Target density of Al2GaInP4 (R3m): search over the biaxial strain in the (10-10) plane

The aim is to find the biaxial strain in the (10-10) plane at which the density of Al2GaInP4 (R3m) reaches 3.360 g/cm³ within 0.005 g/cm³. Each run uses MACE-MPA-0 in MACE 0.3.16. Only the settings -0.75, 0, +0.75 and +1.5 % are available for calculation.

A first calculation at 0 % gives 3.394 g/cm³. The search has so far given a value that is too high. We used the fact that stretching a crystal usually lowers its density to choose the next setting. That setting is +0.75 %. The result is 3.363 g/cm³. This is within the tolerance. The search is complete.